## Share of Cd replaced by Mg as a means of setting the lattice parameter b of Cd4TeSeS2 (Pm)

Using UPET 0.3.1 with PET-MAD-S 1.6+D3(BJ), we determine the share of Cd replaced by Mg at which the lattice parameter b of Cd4TeSeS2 (Pm) comes to 4.175 Å, allowing a tolerance of 0.005 Å. Runs are limited to 0, 12.5, 50, 87.5 and 100 %, and no intermediate settings are available.

Starting at 12.5 %, we obtain 4.273 Å. This is too high, and a single run does not show which way to go, so a second run is made at 87.5 %. It gives 4.189 Å. This step went the right way without reaching the target. Continuing in the same direction to 100 % gives 4.176 Å. This lies within the tolerance, and the search is complete after three runs in total.